We want the biaxial strain in the (0001) plane at which In2AsP (R3m) has a density of 5.16 g/cm³, to within 0.01 g/cm³. The runs use PBEsol in GPAW. The available settings are -2, -1, 0, +1 and +2 %. There are no runs at any other setting.

At 0 %, the result is 5.23 g/cm³. We know that stretching a crystal usually lowers its density. With the current value too high, that points to +2 %, and the run there gives 5.09 g/cm³. A straight line through the last two runs reaches the target at about +1.0 %. The nearest available setting is +1 %, which gives 5.16 g/cm³. This lies within the tolerance of the target, and the search is done.

The table below repeats each run from the text above, in chronological order.

| strain (%) | density (g/cm³) |
|---|---|
| 0 | 5.23 |
| 2 | 5.09 |
| 1 | 5.16 |